Matching a set ionisation energy among films with (10-11) faces

The task is to find, among 13 films with (10-11) faces, one whose ionisation energy is 8.2 eV within 0.2 eV. Calculations use PBEsol in GPAW 26.7.0, one crystal at a time. Candidates and their band gap, known from earlier calculations:

| candidate | crystal structure | film | band gap (eV) |
|---|---|---|---|
| Lu2O3(10-11) | P-3m1 | 8.1 Å | 3.36 |
| Al2O3(10-11) | R-3c | 5.9 Å | 4.99 |
| Mg3P2(10-11) | P-3m1 | 12.5 Å | 1.36 |
| GeO2(10-11) | P3_121 | 13.8 Å | 0.58 |
| La2O3(10-11) | P-3m1 | 11.8 Å | 1.06 |
| BaCd2Sb2(10-11) | P-3m1 | 7.3 Å | 0.60 |
| TiO2(10-11) | P3_121 | 3.9 Å | 2.70 |
| Ti2O3(10-11) | R-3c | 4.2 Å | 0.28 |
| Na3Sb(10-11) | P6_3/mmc | 8.3 Å | 0.33 |
| Sn(10-11) | P6_3/mmc | 8.8 Å, H-capped | 0.67 |
| CaCd2Sb2(10-11) | P-3m1 | 14.2 Å | 0.43 |
| Ga2Se3(10-11) | R-3c | 8.0 Å | 0.75 |
| MgGeO3(10-11) | R-3 | 8.2 Å | 2.33 |

Earlier results show a pattern for films with (10-11) faces. Those with a larger band gap mostly also have a higher ionisation energy, which guides the next pick.

The search starts with Mg3P2(10-11), which gives 5.6 eV. Too low. Next comes Lu2O3(10-11), with a larger band gap of 3.36 eV, giving 5.5 eV. The result for Lu2O3(10-11) moved away from the target, against the rule of thumb. Band gap is not all that counts. The search goes on. To bring the value up, Al2O3(10-11) follows, whose band gap of 4.99 eV is larger. Result: 8.2 eV. The match to 8.2 eV identifies this crystal as the one sought. Three runs were made in all.